Which of 11 crystals of three elements has a band gap of 2.3 eV, within 0.2 eV? The band gap is calculated with r2SCAN+D4 in VASP 6.6.1 for one candidate at a time. Before these calculations, the structures were relaxed with PBE. The mean atomic mass of each candidate is already known and is listed below.

```
candidate,structure,mean atomic mass (u)
Mg3Se2S,P-6m2,43.82
GaInSb2,P3m1,107.02
Cd3Te2Se,Imm2,111.90
Cs3Ag2Cl5,P4/mmm,79.17
Cs6Cl4O,R-3c,86.84
Cs3Rb2Cl5,P4/mmm,74.69
In4SeS5,C2,69.86
In4AsP3,P-43m,78.39
In4Sb3As,Amm2,112.44
La4N2O3,P-6m2,70.18
AlGaF6,R-3,26.34
```

Previous results for crystals of three elements show mean atomic mass and band gap mostly moving in opposite directions, those with a higher mean atomic mass having a smaller band gap. This guides the selection.

First, Cd3Te2Se is calculated. Its band gap comes out as 0.9 eV. Since the value is too low, Cs6Cl4O is chosen next for its lower mean atomic mass of 86.84 u. It yields 2.3 eV. It is thus the crystal that was looked for.